The target was a volume per atom of 27.765 Å³, within 0.010 Å³, for AlInBi2 (R-3m), to be reached by choosing the strain along [0001] under uniaxial stress. The calculations were done with PET-OMAD-S in UPET. No runs were possible at settings other than -3, -1.5, 0, +1.5 and +3 %.

The search began at −3 %, which gave 27.561 Å³. The last value was too low. The next setting, 0 %, was taken from the side indicated by the fact that stretching a crystal usually gives it more volume, and the run gave 27.657 Å³. The straight line through the two latest points met the target at about +3.4 %. At +3 %, the nearest available setting, the result was 27.762 Å³. That value was close enough to 27.765 Å³, and the search stopped there, having taken three runs.